Dependence of the maximum zone-centre phonon frequency without LO shift of Si2Ge (P-3m1) on biaxial strain in the (0001) plane

The search described here concerns the biaxial strain in the (0001) plane at which the maximum zone-centre phonon frequency without LO shift of Si2Ge (P-3m1) attains 402.11 cm⁻¹, allowing a deviation of 0.60 cm⁻¹. It relies on calculations with SevenNet-0, run in SevenNet 0.13.0. The set of permitted settings comprises -2, -1, 0, +1 and +2 % and nothing beyond these.

The search begins at -1 %, where the result is 396.66 cm⁻¹. The value falls short of the target, but one run gives no indication of the direction to take. A second run at +1 % gives 390.50 cm⁻¹.

Drawing a straight line through the two most recent runs gives an estimate of about -2.8 %. Of the available settings, -2 % lies nearest, and the run there gives 402.37 cm⁻¹. The target is thereby reached within the tolerance, and the search closes after three runs.